Among 10 crystals of three elements, the aim is to find one whose maximum zone-centre phonon frequency without LO shift equals 228.2 cm⁻¹ to within 30.0 cm⁻¹. Candidates are calculated one after another with PET-OMAD-S+D3(BJ) in UPET.

Earlier calculations give the mean nearest-neighbour distance of each candidate, listed in the following table.

```
candidate,structure,mean nearest-neighbour distance (Å)
Al5InP6,P3m1,2.3583
MoSeS,P-6m2,2.4410
Al4AsP3,Amm2,2.3584
B2PN,Cmm2,1.5535
Hf3Si3N8,Imm2,1.8624
CaTiO3,cubic perovskite,2.0655
SnPbSb2,R3m,2.8358
WMoSe4,Pmmn,2.5047
Ga5In3N8,P3m1,1.9767
WMo3S8,P-6m2,2.3813
```

Among crystals of three elements, a larger mean nearest-neighbour distance mostly goes with a smaller value of maximum zone-centre phonon frequency without LO shift, according to earlier results. The search makes use of this.

The first candidate is Al5InP6, with a maximum zone-centre phonon frequency without LO shift of 478.0 cm⁻¹. Because the result is too high, WMoSe4 is calculated next. Its mean nearest-neighbour distance of 2.5047 Å is larger, and it yields 348.2 cm⁻¹. Too high a value calls for a larger mean nearest-neighbour distance, so SnPbSb2 (2.8358 Å) follows. It gives 193.2 cm⁻¹. The search ends without a match. According to the results obtained and the rule guiding the search, the wanted crystal should have a mean nearest-neighbour distance between 2.5047 Å and 2.8358 Å, yet no candidate still untried falls in this range. The nearest value, 193.2 cm⁻¹, belongs to SnPbSb2.